Target: a strain normal to the plane of 1.1 % for Co2PtIr (I-4m2), within 0.1 %. Variable: biaxial strain in the (100) plane. Method: PBEsol in VASP. Only the settings -1, -0.5, +0.5 and +1 % are accessible to the calculations.

The search starts at -0.5 %, which gives 0.6 %. So far the result is too low. It is known that a crystal that is stretched in a plane usually gets thinner across it. The next setting is therefore -1 %, and it yields 1.1 %. This is within the tolerance of the target, and the search stops after two runs.